This search targets an elastic constant C12 of 27.0 GPa, within 0.6 GPa, among 13 crystals of space group I-42m that contain tellurium. Each candidate is calculated separately with PET-OMat-S in UPET.

The candidates and their formation energy, as obtained in earlier calculations, are:

\begin{tabular}{lr}
\hline
candidate & formation energy (eV/atom) \\
\hline
Ag2HgSiTe4 & -0.1152 \\
TiCdCu2Te4 & -0.3143 \\
NaGa2CuTe4 & -0.3711 \\
NaZn2AlTe4 & -0.5422 \\
CoCu2SiTe4 & -0.0247 \\
Cu3SbTe4 & -0.0721 \\
Zn2AlAgTe4 & -0.4196 \\
Zn2AlAuTe4 & -0.3893 \\
Ga2InCuTe4 & -0.1713 \\
Li2CdGeTe4 & -0.5237 \\
Ga2TlCuTe4 & -0.1733 \\
LiGa2CuTe4 & -0.4451 \\
Cu2HgGeTe4 & -0.1251 \\
\hline
\end{tabular}

Guided by earlier results for crystals of space group I-42m that contain tellurium, in which the elastic constant C12 is mostly higher where the formation energy is higher, the search proceeds accordingly. The search begins with Ga2InCuTe4. Its calculated elastic constant C12 is 35.4 GPa. To lower the result, the search moves to a lower formation energy with Zn2AlAgTe4 (-0.4196 eV/atom), which gives 34.3 GPa. Since the value lies above the target, we choose NaZn2AlTe4, a crystal with a lower formation energy (-0.5422 eV/atom). It returns 27.1 GPa. No further candidates need to be examined, since this crystal meets the tolerance.